The question is at which strain along [001] under uniaxial stress the volume per atom of ZnCu2GeTe4 (I-4) reaches 26.792 Å³, within 0.007 Å³. Calculations with PBEsol in Quantum ESPRESSO 7.5 answer it. Runs are available only at the following settings: 0, +0.5, +1 and +1.5 %.

A first calculation at 0 % yields 26.700 Å³. The value so far is too low. It is known that stretching a crystal usually gives it more volume. The next setting is chosen on the side this points to. That setting is +0.5 %. It gives 26.736 Å³. A straight line through the last two runs reaches the target at about +1.28 %. The nearest available setting is +1.5 %. It gives 26.806 Å³. The target falls between the runs at +0.5 % and +1.5 %. The next run is placed at +1 %. The result is 26.772 Å³. No available setting meets the target of 26.792 Å³. The two neighbouring settings +1 % and +1.5 % bracket it. Both results fall outside the tolerance. The nearest is +1.5 %, which gives 26.806 Å³. Linear interpolation puts the target near +1.29 %.